Finding a crystal of chosen Debye temperature among crystals that contain potassium

One candidate at a time, the Debye temperature of 10 crystals that contain potassium is calculated with SevenNet-0 in SevenNet 0.13.0 until one comes to 182.4 K within 10.0 K.

For each candidate, the volume per atom from earlier calculations is as follows.

| candidate | structure | volume per atom (Å³) |
|---|---|---|
| KBiTe2 | R-3m | 38.09 |
| K2NbBiO6 | P4/mmm | 14.44 |
| RbKSn2O3 | R-3m | 23.39 |
| KNaNbSbO6 | F-43m | 12.95 |
| CsKHfH6O6 | R3 | 12.22 |
| CsK3Ag2Bi2 | Pm | 39.14 |
| KInPt | half-Heusler | 27.91 |
| KYHf2O6 | P4/mmm | 13.74 |
| KGeI2Br | P4/mmm | 38.73 |
| KBa4Sb3O | I4/mcm | 37.31 |

Earlier results suggest that, within crystals that contain potassium, the Debye temperature is mostly lower where the volume per atom is larger. This informs the next choice.

First comes CsKHfH6O6. Its Debye temperature is 208.3 K. As the value is above the target, KYHf2O6 is chosen next for its larger volume per atom of 13.74 Å³. It yields 474.9 K. The rule of thumb fails for KYHf2O6, whose result lies further from the target. The volume per atom is not the only factor. The search goes on. As the value is above the target, KInPt is chosen next for its larger volume per atom of 27.91 Å³. It yields 181.4 K. This crystal is the one sought, and the search ends.